The question is at which biaxial strain in the (100) plane the volume per atom of WMoN2 (Pmm2) reaches 9.89 Å³, within 0.02 Å³. I answered it with r2SCAN calculations in the unnamed code. For this one, runs can be done at -3, -2, -1 and 0 % and nowhere in between.

At -1 % the result is 10.01 Å³. The value so far is too high. Since stretching a crystal usually gives it more volume, the next setting to try is -3 %, and that gives 9.77 Å³. A straight line through the last two runs reaches the target at about -2.0 %. The nearest available setting is -2 %, which gives 9.89 Å³. That meets the target within the tolerance, and the search ends here.